I ask at which biaxial strain in the (001) plane the volume per atom of InP (zinc blende) reaches 24.81 Å³, within 0.04 Å³, and answer it with PBEsol calculations in GPAW. Calculations can be done at -2, -1, 0, +1 and +2 % and at no other settings.

A first calculation at 0 % yields 25.28 Å³.

Because stretching a crystal usually gives it more volume, a value that is too high tells me which side to search. I choose −2 % and obtain 24.81 Å³. With this value inside the tolerance, the search is complete after two runs.